Screening crystals that contain selenium for a chosen minimum direct gap

Goal: among 10 crystals that contain selenium, a crystal with a minimum direct gap of 8.7 eV (within 0.2 eV). Each candidate was run singly with Hartree-Fock in VASP 6.6.1. Structures used here came from an earlier relaxation with r2SCAN.

The mean atomic mass of each candidate was already known:

| candidate | mean atomic mass (u) |
|---|---|
| Sn3Te2Se (P-3m1) | 115.05 |
| Lu4Cu4Se7S (Imm2) | 96.18 |
| Al4Cu4Se7S (Imm2) | 59.19 |
| Zn2CdSe3 (Imm2) | 80.01 |
| InCuSe2 (I-42d) | 84.08 |
| ZnCdTeSe (Pmm2) | 96.09 |
| Ge3Te2Se (P-3m1) | 92.01 |
| In4Cu4Se7S (Imm2) | 81.15 |
| Sn3TeSe2 (P2/m) | 106.95 |
| Sc4Cu4Se7S (Imm2) | 63.68 |

Among crystals that contain selenium, a higher mean atomic mass had mostly gone with a smaller minimum direct gap in earlier results. The search was steered by this. A first calculation on Zn2CdSe3 gave a minimum direct gap of 8.3 eV. To bring the value up toward the target, a lower mean atomic mass was tried: Sc4Cu4Se7S, at 63.68 u, which gave 8.7 eV. Its result lay within the tolerance, so this was the crystal looked for. The search ended after two runs.